This workflow searches 14 crystals of three elements for one whose volume per atom equals 13.376 Å³ to within 0.700 Å³, calculating candidates one after another with MACE-MPA-0+D3(BJ) in MACE.

The following table lists the known mean atomic mass of each candidate.

```
candidate          mean atomic mass (u)
Hf3Ge3N8 (Imm2)                    61.8
Ti3GeO8 (Cmmm)                     28.7
CsReO4 (I4_1/amd)                  63.9
Ag2GeS3 (Cmc2_1)                   64.1
HfGeO4 (P2_1/c)                    52.5
Y5GaN6 (P-6m2)                     49.9
Y2CdSe4 (spinel)                   86.6
CeHfO4 (P4/mmm)                    63.8
YScN2 (C2)                         40.5
Cd3TeSe2 (P3m1)                   103.8
AuSbO4 (C2/c)                      63.8
SrTiO3 (P4/mbm)                    36.7
Mg3CdO4 (Amm2)                     31.2
W3MoS8 (Pmm2)                      75.3
```

For crystals of three elements, a higher mean atomic mass has mostly been found together with a larger volume per atom in earlier results. The search uses this to decide which candidate to calculate next.

Beginning with AuSbO4, the workflow obtains a volume per atom of 16.917 Å³.

Since the result lies above the target, a crystal with a lower mean atomic mass is taken next: Y5GaN6, at 49.9 u, which gives 16.087 Å³.

With the last result too high, SrTiO3 is chosen next for its lower mean atomic mass of 36.7 u. Its calculation gives 12.036 Å³.

Drawing a straight line through the two most recent results places the target near a mean atomic mass of 41.1 u. The nearest remaining crystal is YScN2, at 40.5 u, which yields 12.915 Å³.

This crystal is therefore the one the search was looking for, and the search ends after four runs.